Among 11 germanium-doped crystals, one is sought whose substitution energy equals 3.302 eV to within 0.100 eV. Calculations with MACE-MPA-0 in MACE 0.3.16 are made for a single candidate at a time.

The candidates and their distance to the site's neighbours, as obtained in earlier calculations, are tabulated below.

```
candidate   crystal structure                                                                defect  mean distance to neighbours (Å)
Al3InN4                  P3m1                                            Ge-doped, cell of 32 atoms                           1.9224
CaAl2             cubic Laves                                            Ge-doped, cell of 24 atoms                           2.8580
CaSiSnO5                 C2/c                                            Ge-doped, cell of 32 atoms                           1.7760
Cu2Sb                  P4/nmm                                            Ge-doped, cell of 24 atoms                           2.6856
Ga2Mo2C              P6_3/mmc                                            Ge-doped, cell of 40 atoms                           2.8385
MgCu2SiSe4             Pmn2_1                                            Ge-doped, cell of 32 atoms                           2.4223
Na3BN2                 P2_1/c                                            Ge-doped, cell of 24 atoms                           1.7982
TiNiSi                   Pnma                                            Ge-doped, cell of 24 atoms                           2.5342
Ti2SnC               P6_3/mmc  Ge-doped, +1.6% biaxial strain in the (0001) plane, cell of 32 atoms                           3.0469
ZnGa2SiAs4              I-42m                                            Ge-doped, cell of 40 atoms                           2.4961
Al2AsP                    R3m                                            Ge-doped, cell of 28 atoms                           2.4391
```

Among germanium-doped crystals, a larger distance to the site's neighbours has mostly gone with a lower substitution energy in earlier results. This trend is used to choose which candidate to try. The first candidate is Ge-doped Al2AsP, whose substitution energy comes out at 1.442 eV. The value falls short of the target, so the next candidate should have a smaller distance to the site's neighbours. Ge-doped Na3BN2, at 1.7982 Å, gives 3.288 eV. With this the search is complete after two runs: this is the crystal required.